At which biaxial strain in the (0001) plane does the band gap of LiScS2 (P3m1) come to 0.791 eV, within 0.010 eV? To answer this, PBE+D3(BJ) calculations are run in GPAW at several settings. Runs are available only at the following settings: 0, +0.5, +1 and +1.5 %.

At 0 %, the first calculation gives 0.708 eV. The first run used the setting at one end of the available range, and its result was too low. Only settings on one side of it remain, so the next run uses +1 %, which gives 0.865 eV. A straight line through the last two runs reaches the target at about +0.53 %. The nearest available setting is +0.5 %, which gives 0.785 eV. That is close enough to the target of 0.791 eV, and the search stops after three runs.